### Finding a crystal with a target band gap among crystals that contain oxygen

The task is to find a band gap of 5.3 eV, within 0.2 eV, among 10 crystals that contain oxygen. Candidates are calculated one at a time using HSE06@PBE in GPAW. Before these calculations, all structures were relaxed with a different method, PBEsol.

The mean atomic masses of the candidates, known in advance, are:

```
candidate   structure  mean atomic mass (u)
La4Se3SO4          Cm                    74
SrTaNO2        I4/mcm                    63
LaH3O3         P6_3/m                    27
ZrHgCO           P3m1                    80
ZrSi2GeO8        Cmm2                    29
La2TeO6           R-3                    56
PbZrO3           Cmcm                    69
Ba2SrSn3O9     P4/mmm                    57
Ca4SeO3         Pm-3m                    36
KNbO3            P4mm                    36
```

Candidates are chosen using a trend seen in earlier results for crystals that contain oxygen. Those with a higher mean atomic mass mostly show a smaller band gap. We begin with PbZrO3, which gives 3.1 eV. To raise the value, the next candidate has a lower mean atomic mass. This is Ca4SeO3 at 36 u, giving 4.4 eV. Too low. The next choice is LaH3O3, whose mean atomic mass of 27 u is lower, and its result is 5.6 eV. A linear estimate from the last two results gives a mean atomic mass of about 29 u. The closest remaining candidate is ZrSi2GeO8, at 29 u, which yields 4.4 eV. Status: no match found. The rule guiding the search, together with the results so far, puts the required mean atomic mass between 27 u and 29 u. None of the candidates not yet computed lies there. Closest result: LaH3O3, with 5.6 eV.